This section locates, by r2SCAN+rVV10 calculations in VASP, the biaxial strain in the (0001) plane for which the volume per atom of MgPb2SeS2 (P-3m1) equals 24.667 Å³ within 0.040 Å³. Calculations are available only at 0, +1, +2 and +3 %.

At 0 %, the first calculation yields 24.139 Å³. The value so far is too low. Since stretching a crystal usually gives it more volume, the next run used +1 %, which gave 24.400 Å³. The linear estimate from the last two runs places the target near +2.0 %. We run at +2 %, the closest available setting, and obtain 24.654 Å³. This value falls within the tolerance, and no further runs are needed.